### Finding the biaxial strain in the (100) plane that gives ZrSiTe (P4/nmm) a target mean nearest-neighbour distance

The target here is a mean nearest-neighbour distance of 2.764 Å for ZrSiTe (P4/nmm), accepted within 0.001 Å. Runs at different values of the biaxial strain in the (100) plane are calculated with LDA in CP2K 2026.2 until one meets it. Runs are available only at the following settings: -0.5, 0, +0.5 and +1 %.

The search starts at 0 %, where the result is 2.761 Å. So far the value is too low. It is known that stretching a crystal usually moves its atoms apart, and this points to +1 % as the next setting. The run there returns 2.767 Å. A linear estimate from the last two results places the target near +0.50 %. The next run is therefore at +0.5 %, the closest setting available, and it gives 2.764 Å. The search is complete after three runs, because this value is within the tolerance.